This search covers 13 films that contain nitrogen. The target band gap is 1.274 eV, with a tolerance of 0.100 eV. One candidate at a time is calculated with PBEsol, using Quantum ESPRESSO. The mean nearest-neighbour distance of every candidate is known from earlier calculations. It is shown below.

| candidate | crystal structure | film | mean nearest-neighbour distance (Å) |
|---|---|---|---|
| Si2N2O(010) | Cmc2_1 | 8.3 Å | 1.6488 |
| HfTiN2(11-20) | P-6m2 | 4.5 Å | 2.0022 |
| GaAlN2(110) | P4/mmm | 18.6 Å | 2.0577 |
| MgSiN2(11-20) | R-3m | 7.1 Å | 1.8949 |
| YSc2N3(010) | Immm | 4.6 Å | 2.1507 |
| Hf2NbN3(001) | Immm | 9.5 Å | 2.1675 |
| AlB2N3(100) | I-4m2 | 8.1 Å | 1.5876 |
| ZrHfCN(010) | P2_1/m | 6.5 Å | 2.1336 |
| ZrWN2(11-20) | P-6m2 | 3.6 Å | 2.0367 |
| AlBN2(100) | Pmn2_1 | 7.1 Å | 1.6013 |
| ZrHf2CN(11-20) | R3m | 9.7 Å | 2.1493 |
| Ta2N(110) | I4_1/amd | 6.2 Å | 2.0342 |
| GaAl3N4(11-20) | P3m1 | 4.7 Å | 1.8355 |

Among films that contain nitrogen, a larger mean nearest-neighbour distance mostly goes with a smaller band gap. Earlier results show this. We use it to choose the next candidate.

The first crystal tried is GaAl3N4(11-20). The result is 1.814 eV. The result is too high. The search moves to a larger mean nearest-neighbour distance. The next candidate is MgSiN2(11-20), at 1.8949 Å. It yields 1.321 eV. This value is close enough to 1.274 eV. The search is complete after two runs.